# Finding the pressure that gives NaMgHBr2 (Pmmm) the desired minimum direct gap

This section follows a search for the pressure that brings the minimum direct gap of NaMgHBr2 (Pmmm) to 3.910 eV, with a tolerance of 0.008 eV, based on PBEsol runs in Quantum ESPRESSO. Runs are available at 0, 0.5, 1, 1.5 and 2 GPa and at no other settings, which means the setting in question can only be one of these.

The search begins at 0 GPa, where the result is 3.824 eV.
With the first run placed at an extreme setting and its result too low, the remaining choices all lay on one side of it. The search therefore continued with 1 GPa, and the result there was 3.906 eV.
This satisfies the tolerance, and the search is complete.